This experiment determines, with LDA in VASP, the biaxial strain in the (001) plane at which ZrHf2CN2 (Imm2) has a mean nearest-neighbour distance within 0.0010 Å of 2.2555 Å. Only the settings -1, 0, +1 and +2 % are available for the calculations.

Run 1, at 0 %, gives 2.2417 Å.

The current result is too low. It is known that stretching a crystal usually moves its atoms apart, so the search moves to +2 %, where the value is 2.2549 Å.

With this result inside the tolerance, the search is concluded.